## Finding the thickness of a film with (110) faces that gives MgTe (rock salt) a target band gap

Which thickness of a film with (110) faces brings the band gap of MgTe (rock salt) to 1.019 eV, within 0.050 eV? The answer is sought with r2SCAN in VASP. Calculations are available only at the following settings: 4.2, 8.4, 12.5 and 16.7 Å.

The search begins at 8.4 Å, with a result of 1.350 eV. The result exceeds the target. A second run at 12.5 Å, needed to find the direction, yields 1.049 eV. This lies within the tolerance of the target, so the search ends after two runs.